### Finding a crystal with a wanted elastic constant C44 among crystals of three elements

Using SevenNet-l3i5 in SevenNet 0.13.0, we will calculate the elastic constant C44 of 11 crystals of three elements one by one until we find one at 77.65 GPa, allowing a deviation of 3.00 GPa.

Here is the volume per atom of every candidate, taken from earlier calculations:

```
candidate  structure  volume per atom (Å³)
TaV2C3         P-6m2                  11.7
ZrMoN2           P-6                  11.9
Y2AuO4        I4/mmm                  14.0
Ru4Si3Ge          R3                  13.7
Ce2SnO6        P-3m1                  12.9
Hf2AlC3        P-3m1                  11.9
Na2AlIn        F-43m                  23.6
MnSnO3           R32                  12.5
MnCd4S5         P3m1                  25.4
ZnGeN2           R3m                  11.9
NbCo2Rh       P4/mmm                  13.2
```

Here a trend helps: among crystals of three elements, a larger volume per atom mostly goes with a lower elastic constant C44, according to earlier results. This guides which candidate to try next.

First on the list is MnCd4S5, which gives an elastic constant C44 of 12.44 GPa. This is too low, so a crystal with a smaller volume per atom is taken next: Y2AuO4, with 14.0 Å³. It gives 4.39 GPa. Contrary to expectation, Y2AuO4 moved the result away from the target. The volume per atom alone does not decide the outcome, and the search goes on. Because the result is too low, we choose TaV2C3, whose volume per atom of 11.7 Å³ is smaller. Its result is 77.46 GPa. This is the crystal we were looking for, so the search is finished.